**Volume per atom of HfTiSiGe (Pmm2) as a function of pressure**

Target: a volume per atom of 16.92 Å³ ± 0.06 Å³ for HfTiSiGe (Pmm2), by adjusting the pressure. Calculations: PBE, CP2K 2026.2. Settings available for runs: 0, 2, 4, 6 and 8 GPa. Intermediate values are not covered.

Starting at 0 GPa, the result is 17.06 Å³.

Pressure lowers the volume per atom. With the value so far too high, the search continues at 4 GPa, which yields 16.46 Å³.

The target is bracketed by 0 GPa and 4 GPa. Running at 2 GPa yields 16.75 Å³.

The closest result is 17.06 Å³ for 0 GPa, which is still outside the tolerance. Its neighbour setting gives a result on the other side of 16.92 Å³, so the target lies between 0 GPa and 2 GPa. A straight line through both results crosses the target at about 0.9 GPa.